The task: find the share of Se replaced by Te at which the volume per atom of ZnCd3Se4 (P-43m) comes to 32.76 Å³, within 0.30 Å³. The runs use PBE in VASP. Each run must use one of the listed settings. These are 0, 25, 50, 75 and 100 %.

First try: 100 %. This gives 34.46 Å³. Because the first run sat at the end of the range and came out too high, only one side can be searched. 75 % is tried next. It yields 32.82 Å³. The result matches 32.76 Å³ within the tolerance. We stop here.